**Which biaxial strain in the (001) plane gives SiGe2SnO8 (C2/m) the minimum direct gap we want?**

The goal is to find the biaxial strain in the (001) plane that brings the minimum direct gap of SiGe2SnO8 (C2/m) to 1.80 eV, with a tolerance of 0.02 eV. Each run is a PBEsol+D3 calculation in SIESTA. The crystal structures had been relaxed with r2SCAN before these calculations. The settings you can choose from are -1, -0.5, 0, +0.5 and +1 %, and nothing in between can be run.

We start at 0 % and get 1.71 eV. The result is too low, but a single run cannot tell us which way to move. A second run at +0.5 % gives 1.62 eV.

A straight line through the last two runs reaches the target at about −0.50 %. The nearest available setting is −0.5 %, which gives 1.80 eV. We are within the tolerance now, so the search stops here after three runs.

All runs so far are summarised below, listed in the order in which they were made.

```
strain (%)  minimum direct gap (eV)
0                              1.71
0.5                            1.62
−0.5                           1.80
```